Which of 9 crystals that contain caesium has a formation energy of -1.323 eV/atom, within 0.050 eV/atom? The formation energy is calculated with AM05 in SIESTA 5.4.2, one candidate at a time.

Previous calculations have established the mean nearest-neighbour distance of all the candidates, which are summarised in the table below.

<table>
<tr><th>candidate</th><th>structure</th><th>mean nearest-neighbour distance (Å)</th></tr>
<tr><td>Cs2PNO6</td><td>Pm</td><td>1.7175</td></tr>
<tr><td>Cs4MoS4</td><td>P-43m</td><td>2.8342</td></tr>
<tr><td>CsSnIBrCl</td><td>Pmmm</td><td>3.1307</td></tr>
<tr><td>CsTlPb2Br6</td><td>Pmn2_1</td><td>3.0976</td></tr>
<tr><td>CsTlSnF6</td><td>P3m1</td><td>2.2162</td></tr>
<tr><td>CsPbIF2</td><td>P4/mmm</td><td>2.8594</td></tr>
<tr><td>CsMg4As2P</td><td>P4/mmm</td><td>2.8018</td></tr>
<tr><td>Cs3KAu4</td><td>Im-3m</td><td>3.6007</td></tr>
<tr><td>Cs2GeSnCl6</td><td>Pm</td><td>2.6674</td></tr>
</table>

In crystals that contain caesium, as earlier calculations show, a larger mean nearest-neighbour distance mostly coincides with a higher formation energy. The search takes this tendency as its guide.

For CsTlSnF6, the first crystal examined, the result is -2.491 eV/atom. The result falls short of the target, and the search turns to a larger mean nearest-neighbour distance. The choice is CsSnIBrCl, at 3.1307 Å, which yields -1.350 eV/atom. This crystal is therefore the one sought, and the search ends here.